Finding the strain along [11-20] under uniaxial stress that gives ZnTe (wurtzite) a chosen mean nearest-neighbour distance

The question here is at which strain along [11-20] under uniaxial stress the mean nearest-neighbour distance of ZnTe (wurtzite) reaches 2.6366 Å, within 0.0001 Å. We answer it with AM05 calculations in VASP 6.6.1. Keep in mind that runs are possible only at -2, -1, 0, +1 and +2 %, and at no other setting.

The first run is at +1 %, and it gives 2.6369 Å. Here the physics tells us where to go: stretching a crystal usually moves its atoms apart. Our value is too high, so we step to 0 % and get 2.6366 Å. That is within the tolerance, and the search stops after two runs.